### Tuning the Fermi velocity of TiTa (Cmmm) through the strain along [100] under uniaxial stress

It is to be determined at which strain along [100] under uniaxial stress a Fermi velocity of 3.54 ×10⁵ m/s ± 0.01 ×10⁵ m/s is obtained for TiTa (Cmmm). PBE calculations are run in CP2K for this. Runs can be performed at the following settings only: -2.4, -1.2, 0, +1.2 and +2.4 %.

A starting run at 0 % yields 3.48 ×10⁵ m/s. The result is too low, and the direction cannot be told from a single run. At -2.4 %, 3.54 ×10⁵ m/s is then found. With this, the target of 3.54 ×10⁵ m/s is met within the tolerance, and the search is ended.